## GaBSbAs (R3m): finding the biaxial strain in the (0001) plane that gives a chosen density

For GaBSbAs (R3m), the density depends on the biaxial strain in the (0001) plane. Runs with MACE-MPA-0 in MACE are used to find where it equals 5.451 g/cm³, within 0.010 g/cm³. Runs are possible at 0, +0.8, +1.6 and +2.4 % and at no other setting.

Starting at 0 %, we obtain 5.489 g/cm³.

The value so far is too high. It is known that stretching a crystal usually lowers its density. The next setting is therefore +0.8 %, on the side this points to. It gives 5.428 g/cm³. The settings 0 % and +0.8 % are neighbours in the list of those available. The target of 5.451 g/cm³ lies between their results. Neither result falls within the tolerance. The closer of the two is +0.8 %, with 5.428 g/cm³. A straight line between the two results reaches the target at about +0.50 %.